Calculations with PET-MAD-S 1.6, performed with UPET, are used to establish at which thickness of a film with (11-20) faces the mean nearest-neighbour distance of Ge3C (P3m1) comes to 2.12 Å within 0.01 Å. The settings open to calculation are restricted to 3.6, 5.4, 7.2 and 8.9 Å.

At 3.6 Å, the first run yields 2.06 Å. The first run was made at the outermost setting available, and the value it gave lies below the target. Only settings on one side therefore remain, and the next run is made at 5.4 Å, which gives 2.08 Å. The change was in the right sense but insufficient. A run further on, at 7.2 Å, follows and yields 2.12 Å. With this result the target of 2.12 Å is reached within the tolerance, and the search is ended.